Among 13 films with (100) faces that contain arsenic, the one with an ionisation energy of 5.13 eV, within 0.02 eV, is sought. The ionisation energy is calculated for one candidate at a time, with PBEsol in VASP 6.6.1. Earlier work provides mean nearest-neighbour distance for each candidate, as listed in the following table.

| candidate | crystal structure | film | mean nearest-neighbour distance (Å) |
|---|---|---|---|
| AlIn4As5(100) | I-4m2 | 6.4 Å | 2.5823 |
| Al3In2As5(100) | Imm2 | 8.3 Å | 2.4803 |
| GaAlAs2(100) | Pmn2_1 | 4.0 Å | 2.3963 |
| GaIn2As2N(100) | Imm2 | 3.8 Å | 2.1290 |
| AlIn2As3(100) | Imm2 | 6.3 Å | 2.5186 |
| Ga3In2As4P(100) | I-4m2 | 6.1 Å | 2.4878 |
| Ga5As4P(100) | Imm2 | 6.0 Å | 2.4048 |
| Al3Ga2As3P2(100) | Imm2 | 5.9 Å | 2.3977 |
| GaIn2AsP2(100) | Imm2 | 8.2 Å | 2.4540 |
| Al4InAs2P3(100) | Imm2 | 8.0 Å | 2.3830 |
| Al2Ga3As5(100) | I-4m2 | 6.0 Å | 2.4459 |
| Al2Ga2InAs5(100) | I-4m2 | 6.1 Å | 2.4760 |
| AlGa2SbAs2(100) | I-4m2 | 8.2 Å | 2.4783 |

The choice is guided by earlier results for films with (100) faces that contain arsenic. In these, a larger mean nearest-neighbour distance mostly went with a lower ionisation energy.

1. First, AlIn2As3(100) is calculated. The result is 5.08 eV.
2. Too low a value is found. Next comes Ga3In2As4P(100), whose mean nearest-neighbour distance is smaller, at 2.4878 Å. The result is 4.92 eV.
3. The result for Ga3In2As4P(100) moved away from the target. This goes against the rule of thumb. So the mean nearest-neighbour distance is not all that counts. The search is continued. Since the value is too low, the next candidate has a smaller mean nearest-neighbour distance. That is Al4InAs2P3(100), with 2.3830 Å. Its result is 5.39 eV.
4. A straight line through the last two results puts the target at a mean nearest-neighbour distance of about 2.4410 Å. Of the crystals left, Al2Ga3As5(100) comes nearest, with 2.4459 Å. It gives 5.14 eV.

With this crystal, the search is complete after four runs.